SnP (rock salt): setting the density by adjusting the strain along [001] under uniaxial stress

The question was at which strain along [001] under uniaxial stress the density of SnP (rock salt) reaches 5.54 g/cm³, to within 0.01 g/cm³. I've tried to answer it with PBE calculations in GPAW. The set-up only allows runs at 0, +1.5, +3 and +4.5 %, so I can't check any intermediate values.

To begin with I did a run at 0 % and got 5.71 g/cm³. Because stretching a crystal usually lowers its density, a value that is too high tells you which side of the range to search. I therefore went to +3 % and got 5.60 g/cm³. Fitting a straight line to the last two runs points to about +4.6 %. The run at +4.5 %, as close to that as the settings allow, gave 5.54 g/cm³. That falls within the tolerance, so no further runs were needed.